# Search among sheets that contain platinum for a target ionisation energy

Using CP2K and PBE, the ionisation energy is calculated for candidates from a set of 9 sheets that contain platinum, one at a time, until a value within 0.04 eV of 5.28 eV is found. Atomic positions and cell parameters were taken from a preceding PBE+D3(BJ) relaxation. For each candidate, the band gap from earlier calculations is as follows.

```
candidate                   form  band gap (eV)
Hf4PtSe2S8          single layer           0.91
Pt2SnSe6                2 layers           0.49
HfPt2S6                 2 layers           1.00
PtSnSe4             single layer           0.89
PtSn2Se4S2          single layer           1.07
PtSnS4                  2 layers           1.08
PtSe2       parallel, Se over Se           0.85
PtO2          parallel, O over O           1.52
VPt2Se6                 2 layers           0.21
```

For sheets that contain platinum, earlier results indicate that band gap and ionisation energy mostly rise together: a larger band gap goes with a higher ionisation energy. This relation is used to select candidates.

Starting with PtSn2Se4S2, the calculation yields an ionisation energy of 5.69 eV. To lower the result, PtSnSe4 is chosen, whose band gap is smaller (0.89 eV). Its value is 5.54 eV. The two most recent results, on a straight line, reach the target at a band gap of approximately 0.58 eV. Calculated next: Pt2SnSe6 (0.49 eV), with 5.07 eV. The value is too low. PtSe2, with its larger band gap of 0.85 eV, is calculated next and yields 5.20 eV. Search terminated without result. From the results so far and the search rule, the sought crystal should have a band gap between 0.85 eV and 0.89 eV. None of the untried candidates falls in this interval. Closest value obtained: 5.20 eV, for PtSe2.